Mean nearest-neighbour distance of NbMoN2 (P-3m1) as a function of strain along [0001] under uniaxial stress

Search log for NbMoN2 (P-3m1): which strain along [0001] under uniaxial stress gives a mean nearest-neighbour distance of 2.1699 Å, with a tolerance of 0.0008 Å? Each point is a PBEsol calculation in Quantum ESPRESSO. We can run at -3, -2, -1 and 0 %, with nothing in between.

A first run is made at 0 % and gives 2.1759 Å.

Result too high at this point. It is known that stretching a crystal usually moves its atoms apart. Following that, -1 % was tried and gave 2.1702 Å. Close enough to 2.1699 Å. Done after two runs.